This search looks for the biaxial strain in the (001) plane that brings the minimum direct gap of Al2O3 (C2/m) to 4.94 eV within 0.03 eV. All runs use PBEsol in GPAW. At present, the calculations can be carried out at -1.6, -0.8, 0, +0.8 and +1.6 % only.

The first run, at 0 %, gives 4.74 eV. Next comes +1.6 %, because the value is too low and one run alone does not tell which way to go. This gives 4.45 eV. Following a linear estimate from the last two results, the target lies near -1.10 %, so the next run is at -0.8 %. It gives 4.86 eV. Using a straight line through the two latest results gives about -1.27 %, and the run at -1.6 %, the nearest setting, gives 4.96 eV. Being within the tolerance, this result concludes the search.

The table below lists every run described above, in the order in which it was made.

```
strain (%)  minimum direct gap (eV)
0                              4.74
1.6                            4.45
-0.8                           4.86
-1.6                           4.96
```